### Which strain along [0001] under uniaxial stress gives the target mean nearest-neighbour distance in W2Si3C5 (R3m)

Aim: find the strain along [0001] under uniaxial stress at which W2Si3C5 (R3m) has a mean nearest-neighbour distance of 1.921 Å, within 0.001 Å. Method: PET-OMAD-S, run in UPET. The choice is restricted to -2, -1, 0, +1 and +2 %.

Starting at +2 %, the value comes out at 1.932 Å. So far the result is too high. It is known that stretching a crystal usually moves its atoms apart. The search therefore moves to +1 %, which gives 1.928 Å.

Drawing a straight line through the last two results puts the target near -0.7 %. At -1 %, the nearest available, the value is 1.919 Å. The results at -1 % and +1 % bracket the target. At 0 %, between them, the value is 1.925 Å. The results for -1 % and 0 % lie on either side of 1.921 Å. These are adjacent settings, so there is nothing left to try, and neither is within the tolerance. Of the two, -1 % comes closer with 1.919 Å. Interpolating linearly gives about -0.7 % for the target.